We ask at which share of Cr replaced by Mo the density of NbCr2 (cubic Laves) reaches 8.66 g/cm³, within 0.06 g/cm³, and answer this with r2SCAN calculations in VASP 6.6.1. It should be kept in mind that the calculations were restricted to 0, 25, 50, 75 and 100 %.

A first calculation at 75 % gives a value of 8.93 g/cm³.

The value lies above the target. Since one run alone cannot show the direction, we try 50 % next and obtain 8.63 g/cm³.

With 8.63 g/cm³ at 50 %, the target is met, and the search is complete after two runs.